For LaScAl2O6 (P-3m1), the shear strain between [11-20] and [1-100] is sought at which a minimum direct gap of 4.190 eV is obtained, with a tolerance of 0.006 eV. All runs were carried out with r2SCAN in the unnamed code. Runs can be carried out at 0, +1.12, +2.25 and +3.38 % and at no other settings.

The search is started at 0 %, which yields 4.235 eV.

A value that was too high was obtained at the extreme setting used first, so that only one side of the range was left to be searched. The calculation with +2.25 % gave 4.150 eV.

A linear estimate from the last two runs places the target at about +1.2 %. The calculation is therefore performed at +1.12 %, the closest available setting, and yields 4.193 eV.

This result meets the target within the tolerance. The search was accordingly concluded, three runs having been made in all.

For reference, the full sequence of runs is provided in the table that follows.

| strain (%) | minimum direct gap (eV) |
|---|---|
| 0 | 4.235 |
| 2.25 | 4.150 |
| 1.12 | 4.193 |